**Search over biaxial strain in the (11-20) plane for a target minimum direct gap in LiAlO2 (R-3m)**

This report covers a search for the biaxial strain in the (11-20) plane that gives LiAlO2 (R-3m) a minimum direct gap of 7.721 eV within 0.020 eV, based on r2SCAN calculations in VASP 6.6.1. The available settings are limited to -0.8, 0, +0.8 and +1.6 %, and no runs are possible in between.

The first run, at 0 %, gives 7.632 eV. The value falls short of the target. To establish which way to go, a run at −0.8 % follows. It gives 7.732 eV. That meets the target of 7.721 eV within the set tolerance, so no further runs are needed.